The goal was to find, among 13 crystals of space group P-6m2 that contain silver, a crystal with a density of 8.9 g/cm³, give or take 0.2 g/cm³. Candidates were calculated one by one with MACE-MPA-0 in MACE 0.3.16. Each candidate's mean atomic mass was already available and is listed below.

| candidate | mean atomic mass (u) |
|---|---|
| Co2AgAu | 106 |
| AlGaAg2O4 | 47 |
| Mg2Zn2AgAu | 81 |
| InCu4Ag | 79 |
| InAg4Bi | 126 |
| Al3Ag | 47 |
| NbAg2AuO4 | 71 |
| K3Ag3Bi2 | 107 |
| NiAgRu6 | 97 |
| Ag2AuSn | 133 |
| SrAg4CS | 80 |
| InAg6Sn | 110 |
| NbCuAg2O4 | 55 |

Previous calculations on crystals of space group P-6m2 that contain silver had shown a tendency for the density to be higher when the mean atomic mass was higher. That tendency guided which candidate came next.

1. The calculation for InAg4Bi, the first candidate, gave 9.7 g/cm³.
2. The value was too high, pointing to a lower mean atomic mass. The next candidate, InAg6Sn with 110 u, gave 9.5 g/cm³.
3. A straight line through the last two results put the target at a mean atomic mass of about 62 u. Of the remaining candidates, NbCuAg2O4 came nearest, with 55 u, and it gave 6.5 g/cm³.
4. Fitting a straight line to the two latest results gave a mean atomic mass of about 99 u. The nearest remaining candidate, NiAgRu6 with 97 u, yielded 11.6 g/cm³.
5. Too high, and the search moved to a lower mean atomic mass, choosing NbAg2AuO4 (71 u), which gave 8.0 g/cm³.
6. A linear estimate from the last two results pointed to a mean atomic mass of roughly 78 u. The closest candidate left was InCu4Ag (79 u), which gave 8.9 g/cm³.

With that result, the search had found its crystal after six runs.